Which of 12 crystals of four elements has a mean nearest-neighbour distance of 1.939 Å, within 0.030 Å? The mean nearest-neighbour distance is calculated for one candidate at a time with r2SCAN in VASP.

Known values of mean atomic mass for the candidates are listed in the following table.

| candidate | mean atomic mass (u) |
|---|---|
| Zr2AlRh4As (R-3m) | 87.00 |
| HfTi2V3N6 (C2/m) | 42.59 |
| YMg2SbC (P4/mmm) | 54.26 |
| Hf2TiVO8 (Imm2) | 48.65 |
| NaLiH2S2 (Pm) | 16.01 |
| NaCa4AsO3 (P-6m2) | 34.02 |
| NbMoSi3C5 (P3m1) | 33.32 |
| BaZr2SnO6 (Pmm2) | 53.45 |
| Ti3Pt3Si2Ge (P-62m) | 95.29 |
| ZnPb2TeSe2 (I4/mmm) | 127.55 |
| Ti3VSi2Ge2 (Pmmm) | 49.50 |
| CdCu2SnSe4 (Aem2) | 84.26 |

In earlier results for crystals of four elements, the mean atomic mass and the mean nearest-neighbour distance mostly rise together, so that a higher mean atomic mass tends to accompany a larger mean nearest-neighbour distance. This informs the choice of candidate.

For the first candidate, Ti3Pt3Si2Ge, the mean nearest-neighbour distance comes out as 2.503 Å.

The value lies above the target. Moving to a lower mean atomic mass, the next choice is HfTi2V3N6 (mean atomic mass: 42.59 u), with the result 2.063 Å.

From the last two results, a straight line indicates a mean atomic mass of roughly 27.74 u. NbMoSi3C5, whose mean atomic mass of 33.32 u is nearest among those left, gives 1.932 Å.

This is the crystal that was sought, and the search ends here.